**In search of the right biaxial strain in the (0001) plane: the density of Si3SnC4 (P3m1)**

Calculations with GFN1-xTB, performed in tblite, are used to locate the biaxial strain in the (0001) plane at which Si3SnC4 (P3m1) has a density of 4.341 g/cm³, within 0.020 g/cm³. Within this study, a crystal can be computed at -3, -1.5, 0, +1.5 and +3 % only.

A first calculation at −3 % yields 4.654 g/cm³. It is well established that stretching a crystal usually lowers its density. As the current result was too high, the setting −1.5 % was the sensible next choice, and it returned 4.543 g/cm³. The two latest results, joined by a straight line, suggest about +1.2 %. At +1.5 %, the closest available value, the calculation gives 4.327 g/cm³. This meets the target within the tolerance, and three runs were needed in all.